**Biaxial strain in the (001) plane required for a target band gap in PbTe (rock salt)**

The question considered is which biaxial strain in the (001) plane brings the band gap of PbTe (rock salt) to 0.398 eV, with a tolerance of 0.010 eV. It is answered by PBEsol calculations in Quantum ESPRESSO 7.5. The search is restricted to the computed settings, namely -3, -1.5, 0, +1.5 and +3 %.

At 0 %, the initial calculation yields 0.612 eV.

Being too high, the result calls for a second run. With no direction known from one run, -3 % is chosen, giving 0.396 eV. This is within the tolerance, and the search ends here.